**Finding a crystal of a chosen minimum direct gap among crystals that contain silicon**

The 10 candidates are crystals that contain silicon, and the aim is a minimum direct gap of 1.114 eV within 0.200 eV. Calculations use PBE in VASP 6.6.1, one candidate per run.

Values of formation energy from earlier calculations are given for each candidate in the table below.

| candidate | formation energy (eV/atom) |
|---|---|
| TiSiPb2O6 (P4/mmm) | -2.073 |
| SiO2 (Ima2) | -2.805 |
| In4Si3O12 (I-43d) | -1.979 |
| Si7Ge (P-43m) | 0.010 |
| Mg2SiGeO6 (Cc) | -2.474 |
| TiSi3O8 (P-4) | -2.853 |
| SiGe4PbN8 (C2/m) | 0.215 |
| ZrSiO4 (Fmmm) | -2.978 |
| HfSi2PbO8 (Pmmm) | -2.073 |
| ZrHfSi2O8 (Pmmm) | -2.761 |

Earlier results for crystals that contain silicon show that those with a higher formation energy mostly have a smaller minimum direct gap. This was used to guide the choice.

ZrHfSi2O8 is calculated first. Its minimum direct gap comes out as 1.782 eV. Above target, so the next candidate has a higher formation energy: TiSiPb2O6 at -2.073 eV/atom, giving 1.464 eV. To bring the result down, In4Si3O12 is calculated next, with a higher formation energy of -1.979 eV/atom. It gives 1.149 eV. With this, a crystal matching the target of 1.114 eV is identified. The search ends here.